## Screening films that contain sulfur by surface energy

Sought is a crystal among 13 films that contain sulfur whose surface energy lies within 0.01 J/m² of 0.49 J/m². Calculations use r2SCAN+D4 in the unnamed code, one candidate after another. The mean nearest-neighbour distance of each candidate is known from earlier calculations:

| candidate | crystal structure | film | mean nearest-neighbour distance (Å) |
|---|---|---|---|
| CdS(10-10) | wurtzite | 7.1 Å | 2.4602 |
| MgCdS2(11-20) | P3m1 | 8.1 Å | 2.4180 |
| CaCu2S2(11-20) | P-3m1 | 15.4 Å | 2.4021 |
| KAuS(100) | Cmcm | 12.5 Å | 2.6054 |
| Zn2Cd2SeS3(11-20) | R3m | 4.0 Å | 2.3445 |
| MgCdHg3S5(100) | Imm2 | 8.3 Å | 2.4621 |
| Ag2S3(100) | Fdd2 | 6.0 Å | 2.2184 |
| Cu2SiS3(110) | Cmc2_1 | 16.3 Å | 2.1519 |
| AgGaS2(110) | I-42d | 14.0 Å | 2.3131 |
| Cd2SeS(110) | I-42d | 8.4 Å | 2.5168 |
| ZnBe3TeSe2S(010) | Cm | 7.6 Å | 2.1563 |
| InAg2BS4(100) | I-4 | 8.3 Å | 2.1169 |
| Ga4CdBi4S(010) | R3m | 6.6 Å | 2.6237 |

For films that contain sulfur, earlier results suggest that a larger mean nearest-neighbour distance mostly comes with a lower surface energy. The candidates are picked with this in mind.

The search begins with Cu2SiS3(110), which gives 0.60 J/m². Too high. Next is AgGaS2(110), chosen for its larger mean nearest-neighbour distance of 2.3131 Å, and it gives 0.59 J/m². To bring the value down, MgCdS2(11-20) is taken next, since its mean nearest-neighbour distance is larger (2.4180 Å). The result is 0.61 J/m². Contrary to expectation, the value for MgCdS2(11-20) lies further from the target. Clearly more than mean nearest-neighbour distance matters, so the search goes on. To bring the value down, Cd2SeS(110) is taken next, since its mean nearest-neighbour distance is larger (2.5168 Å). The result is 0.49 J/m². This is the crystal that was looked for, so the search ends here.